The biaxial strain in the (0001) plane at which LaYAl2O6 (R32) attains a chosen volume per atom

Here the question is at which biaxial strain in the (0001) plane the volume per atom of LaYAl2O6 (R32) comes to 10.561 Å³ (within 0.020 Å³). Calculations with PBE in VASP 6.6.1 provide the answer. Runs are available at -1.5, -0.75, 0, +0.75 and +1.5 % and at no other settings.

A first run at 0 % returns 10.792 Å³. The value so far is too high. Since stretching a crystal usually gives it more volume, the next run moved to -0.75 %, which gave 10.669 Å³. Following a straight line through the two most recent runs, we expect the target around -1.41 %. At -1.5 %, the nearest available setting, we obtain 10.548 Å³. The result falls within the tolerance, so this setting is the one we keep.